Which of the crystals of two elements has the wanted minimum direct gap

Our target is a minimum direct gap of 2.490 eV, with a tolerance of 0.200 eV, somewhere among 10 crystals of two elements. We calculate the candidates one by one with G0W0@PBEsol in VASP 6.6.1. The relaxation of the structures was carried out with PBE+D3(BJ), before the calculations reported here.

The table below lists the mean atomic mass of each candidate, which is already known.

| candidate | structure | mean atomic mass (u) |
|---|---|---|
| HfS2 | CdI2 type | 80.9 |
| HfS2 | I-42d | 80.9 |
| GaS | R3m | 50.9 |
| BiF5 | I4/m | 50.7 |
| AuBr | P4_2/ncm | 138.4 |
| Bi2S3 | R-3m | 102.8 |
| CdI2 | P6_3mc | 122.1 |
| CrO3 | Ama2 | 25.0 |
| NbF5 | I4/m | 31.3 |
| CuBr | P6_3/mmc | 71.7 |

For crystals of two elements, earlier results suggest that the minimum direct gap is mostly smaller when the mean atomic mass is higher. The choice of candidates follows this trend.

For the first candidate, CuBr, the calculation gives 1.152 eV.

Since the value is too low, we pick BiF5, whose mean atomic mass is lower at 50.7 u. The calculation gives 4.919 eV.

The linear estimate from the last two results is a mean atomic mass of about 64.2 u. We take GaS, the nearest candidate left with 50.9 u, and obtain 2.547 eV.

That settles it after three runs: this crystal is the one we were looking for.